The biaxial strain in the (001) plane at which Ca3BN3 (P4/mmm) reaches a given density

The question here is what biaxial strain in the (001) plane brings the density of Ca3BN3 (P4/mmm) to 2.755 g/cm³, within 0.007 g/cm³. Runs with SevenNet-l3i5 in SevenNet are used to find it. Calculations exist at -3.6, -2.4, -1.2 and 0 %. Settings in between were not run.

The search starts at -2.4 %, where the result is 2.852 g/cm³.

We know that stretching a crystal usually lowers its density. With the value so far too high, the next run is placed at 0 %. It gives 2.757 g/cm³. The result is within the tolerance, so the search stops here.